Selecting from crystals of the CdI2 type by lattice parameter a

Target: a lattice parameter a of 3.3606 Å, within 0.0400 Å, among 11 crystals of the CdI2 type. Candidates are computed one by one using rev-vdW-DF2 in VASP. Candidates and their mean atomic mass, known beforehand:

```
candidate  mean atomic mass (u)
MnTe2                       103
SiO2                         20
PbBr2                       122
PbI2                        154
VSe2                         70
SnS2                         61
SiTe2                        94
ZrS2                         52
PbCl2                        93
TiS2                         37
GeSe2                        77
```

Earlier results show that, for crystals of the CdI2 type, the lattice parameter a is mostly larger when the mean atomic mass is higher. This guides which candidate comes next.

The first candidate is SiTe2, with a lattice parameter a of 3.7871 Å. Since the value is too high, we pick SnS2 with its lower mean atomic mass (61 u) and obtain 3.6872 Å. Above the target, hence TiS2 next, whose mean atomic mass of 37 u is lower. Result: 3.3857 Å. This lies close enough to the target of 3.3606 Å, which makes this crystal the answer.